# A crystal with a specified change in volume per atom from among calcium-doped crystals

We sought which of 8 calcium-doped crystals has a change in volume per atom of -0.755 %, within 0.090 %, calculating the change in volume per atom one candidate at a time with PET-MAD-S 1.6 in UPET. For each candidate, the table below gives the distance to the site's neighbours obtained in earlier calculations.

```json
[
  {"candidate": "LaP", "crystal structure": "rock salt", "defect": "Ca-doped, cell of 32 atoms", "mean distance to neighbours (Å)": 3.031},
  {"candidate": "Cu2ZnSnSe4", "crystal structure": "I-4", "defect": "Ca-doped, cell of 40 atoms", "mean distance to neighbours (Å)": 2.795},
  {"candidate": "K4BrCl3", "crystal structure": "R-3m", "defect": "Ca-doped, +1% biaxial strain in the (0001) plane, cell of 32 atoms", "mean distance to neighbours (Å)": 2.806},
  {"candidate": "SrPt2Si", "crystal structure": "P6_222", "defect": "Ca-doped, cell of 36 atoms", "mean distance to neighbours (Å)": 3.501},
  {"candidate": "YSc2InN4", "crystal structure": "I4/mmm", "defect": "Ca-doped, cell of 32 atoms", "mean distance to neighbours (Å)": 2.448},
  {"candidate": "BaZn2", "crystal structure": "Imma", "defect": "Ca-doped, cell of 24 atoms", "mean distance to neighbours (Å)": 3.655},
  {"candidate": "LaPd2Sb2", "crystal structure": "P4/nmm", "defect": "Ca-doped, cell of 30 atoms", "mean distance to neighbours (Å)": 3.583},
  {"candidate": "SrGe2", "crystal structure": "CdI2 type", "defect": "Ca-doped, cell of 27 atoms", "mean distance to neighbours (Å)": 3.120}
]
```

For calcium-doped crystals, earlier results indicate that the change in volume per atom is mostly smaller where the distance to the site's neighbours is larger. We use this to guide the choice.

1. The search starts with Ca-doped Cu2ZnSnSe4, which yields a change in volume per atom of 2.918 %.
2. The value lies above the target, and the next candidate, Ca-doped SrGe2, has a larger distance to the site's neighbours of 3.120 Å. It yields -1.043 %.
3. On a linear estimate, the target should be met at a distance to the site's neighbours near 3.096 Å. Ca-doped LaP, with a distance to the site's neighbours of 3.031 Å, is the nearest of the remaining crystals and gives -0.333 %.

The search therefore concludes without finding a suitable crystal. According to the guiding rule and the values obtained so far, the distance to the site's neighbours of the wanted crystal should lie between 3.031 Å and 3.120 Å, but every untried candidate lies outside this window. The nearest value, -1.043 %, was found for Ca-doped SrGe2.